Calculations with PET-MAD-S 1.6 in UPET were run to find the strain along [0001] under uniaxial stress that brings the uniaxial stress of GaAlP2 (P3m1) to 1.4 GPa, within 0.3 GPa. At present, runs can be set up at -1.6, -0.8, +0.8 and +1.6 % only.

The first run, at +1.6 %, gives 2.6 GPa. So far the value is too high. Since more stretching needs more tensile stress, the next setting lies on the side that corrects this, and −0.8 % gives −1.4 GPa. From a linear estimate through the last two runs, the target lies at about +0.88 %. The closest setting, +0.8 %, gives 1.3 GPa. With this, the search is complete after three runs.